Setting the density of Hf2NiPtSn2 (R3m) by adjusting the biaxial strain in the (0001) plane

To find the biaxial strain in the (0001) plane at which the density of Hf2NiPtSn2 (R3m) comes to 12.161 g/cm³ (within 0.020 g/cm³), I ran PBEsol calculations in VASP 6.6.1. Runs were only possible at -1.5, -0.75, 0, +0.75 and +1.5 %, so the answer is limited to those points.

A first run at 0 % yields 11.953 g/cm³.

So far the result is too low, and stretching a crystal usually lowers its density. That points to −1.5 %, and running it gave 12.175 g/cm³.

That matches 12.161 g/cm³ within tolerance, so the search is done.